Screening crystals of space group P6_3/mmc for band gap

Among 16 crystals of space group P6_3/mmc, one with a band gap of 3.53 eV, to within 0.06 eV, is sought. Each candidate is calculated in turn with rVV10 in VASP 6.6.1. For each candidate, the mean nearest-neighbour distance is known from earlier calculations:

```
candidate  mean nearest-neighbour distance (Å)
GaSe                                      2.50
Cr3Pt                                     2.50
ReTe2                                     2.74
BN                                        1.45
Si                                        2.37
WS2                                       2.44
InSe                                      2.70
MoSe2                                     2.57
ZrSe2                                     2.75
WSe2                                      2.58
InS                                       2.57
MoS2                                      2.44
HfSe2                                     2.73
MoTe2                                     2.77
TiSe2                                     2.61
AlS                                       2.34
```

The choice among crystals of space group P6_3/mmc is guided by earlier results. Within crystals of space group P6_3/mmc, a larger mean nearest-neighbour distance mostly comes with a smaller band gap. A first calculation for WSe2 yields 0.92 eV. Since the value is below the target, BN is chosen for its smaller mean nearest-neighbour distance of 1.45 Å. Its result is 3.56 eV. The crystal matches the target of 3.53 eV. The search ends after two runs.